At which pressure does the Grüneisen parameter of LiNbO3 (R3c) reach 1.091, within 0.010? Calculations with PBEsol in VASP answer this. The choice is limited to 0, 4, 8 and 16 GPa, since runs are possible only there.

The search starts at 0 GPa, which gives 1.379. At the first setting, which lies at one end of those available, the value is too high. It follows that the next candidate is 4 GPa. This run gives 1.269.

Through the last two results, a straight line meets the target at about 10.5 GPa, so the next run is at 8 GPa. It gives 1.202. By a straight line through the last two points the target lies at about 14.6 GPa. The run at 16 GPa, nearest to it, gives 1.092. That lies close enough to the target of 1.091, and the search stops here.